### The electron affinity of films that contain tellurium: a targeted search

The question is which of 12 films that contain tellurium has an electron affinity of 2.6 eV, within 0.1 eV. We calculate the electron affinity for one candidate at a time, with HSE06@PBE in GPAW 26.7.0. All structures come from a preceding relaxation carried out with PBEsol. Earlier calculations already give the band gap for every candidate. These values are collected in the following table.

```
candidate          crystal structure                     film  band gap (eV)
Pb2TeS(11-20)                   P3m1                    4.3 Å          1.630
SnPb2TeSe2(010)                 Imm2                    6.2 Å          1.228
GeSn2Te2Se(11-20)               P3m1                    6.4 Å          0.626
MgCd2Te3(010)                   Imm2                    6.9 Å          2.496
LiAgTe(110)             half-Heusler                    4.6 Å          2.251
ZnCd2Te2Se(11-20)               P3m1                    6.6 Å          2.253
GeTe2O6(010)                  P2_1/c                   10.3 Å          3.967
Na2Te(111)              antifluorite                    8.4 Å          2.916
PbTe(110)                  rock salt                   11.4 Å          0.551
BaSrTe2(110)                       –  10 Å, Sr at the surface          2.394
Y2TeO6(10-11)                    R-3                    4.9 Å          4.682
Cd3TeSe2(10-10)                    –  11 Å, Te at the surface          1.464
```

Among films that contain tellurium, a larger band gap mostly goes with a smaller electron affinity, as earlier results show. We use this to choose which candidate to calculate.

Run 1: GeSn2Te2Se(11-20), which gives 4.0 eV. Too high. The next candidate should have a larger band gap, so we take Na2Te(111), whose band gap is 2.916 eV. Result: 1.7 eV. The last two results, on a straight line, point to a band gap of roughly 2.020 eV. Among those left, LiAgTe(110) is closest (2.251 eV). Result: 2.6 eV. This crystal is therefore the one we were looking for, and the search ends after three runs.